### Target volume per atom for NaCl (rock salt): a search over biaxial strain in the (001) plane

Here the biaxial strain in the (001) plane is varied until the calculated volume per atom of NaCl (rock salt) lies within 0.080 Å³ of 23.784 Å³. All runs use PBE in VASP 6.6.1. Calculations are limited to a fixed set of settings, namely -2.4, -1.2, 0, +1.2 and +2.4 %.

The search begins at -2.4 %, where the calculation gives 22.145 Å³. It is known that stretching a crystal usually gives it more volume. With the value so far too low, the workflow continues on the side this indicates and calculates -1.2 %, which yields 22.553 Å³. The linear estimate from the last two runs is about +2.4 %. Taking the nearest available setting, +2.4 %, the calculation gives 23.809 Å³. This meets the target within the allowed tolerance, and the search ends with three runs in total.